We look for a crystal among 11 crystals of space group R-3m whose minimum direct gap is 1.16 eV, to within 0.05 eV. Each candidate is calculated separately with LDA, using FLEUR MaX-R8.1. All structures come from a preceding relaxation carried out with PBE.

We already know the mean atomic mass of all candidates, as listed here.

```
candidate,mean atomic mass (u)
Sc3Al4GaN8,26.5
Cs2O,93.9
Li4SeS,23.1
Y3GaN4,49.1
Sc5In2N7,39.5
KBiO2,70.0
Hf3Si3N8,52.3
CsPt2Se3,126.7
NaBiO2,66.0
Pb8TeSeS6,128.5
Ca2TeO,55.9
```

To guide the choice, we rely on a trend seen in earlier results for crystals of space group R-3m: where the mean atomic mass is higher, the minimum direct gap is mostly smaller. We start with Ca2TeO and obtain a minimum direct gap of 0.51 eV. We are below the target and go to a lower mean atomic mass: the calculation for Sc3Al4GaN8, with a mean atomic mass of 26.5 u, yields 1.23 eV. The value exceeds the target. A candidate with a higher mean atomic mass is Sc5In2N7 (39.5 u), and its result is 0.89 eV. Here the search is closed with a negative result. The wanted crystal, aimed at 1.16 eV, should have a mean atomic mass from 26.5 u to 39.5 u, judging by the guiding rule and the data at hand. No untried candidate has a mean atomic mass there. Of all three runs, the one closest to the goal gave 1.23 eV for Sc3Al4GaN8.